Here the share of Al replaced by Ga is varied until the lattice parameter b of Al2AsP (Pmn2_1) lies within 0.002 Å of 7.867 Å. Every run uses PBEsol and the unnamed program. It should be borne in mind that the computations are limited to 0, 25, 50, 75 and 100 %.

We begin at 75 % and obtain 7.858 Å. This is too low, and a single run cannot tell us which way to go, so a second run is made at 100 %. It gives 7.848 Å. Drawing a straight line through the two most recent results, we expect the target near 52 %. We therefore run at 50 %, the closest setting to hand, and obtain 7.868 Å. The run at 50 %, giving 7.868 Å, satisfies the condition, and the search ends after three runs.